## Finding the pressure that gives AlIn4P5 (Imm2) the lattice parameter c I want

Which pressure brings the lattice parameter c of AlIn4P5 (Imm2) to 5.6965 Å, within 0.0090 Å, can be answered with MACE-MPA-0 calculations in MACE 0.3.16, and that is what was done here. We can run the calculation at 0, 2, 4, 6 and 8 GPa and at no other setting.

Starting at 6 GPa, the calculation yields 5.7364 Å.

Because pressure usually shortens the lattice parameters, a result that is too high points toward 8 GPa. Running that setting gives 5.6996 Å.

That falls within the tolerance, so no further runs are needed.